The biaxial strain in the (100) plane giving a volume per atom of 13.194 Å³ ± 0.020 Å³ for Sr3Ru2O7 (I4/mmm) is sought. Runs are made with PET-OMat-S in UPET. No settings other than -2.25, -1.5, -0.75 and 0 % can be run.

The first run is made at 0 %. Result: 13.426 Å³. Result so far: too high. It is known that stretching a crystal usually gives it more volume. Accordingly, -1.5 % was run next and gave 13.193 Å³. The value is within the tolerance, and the search was stopped here, after two runs.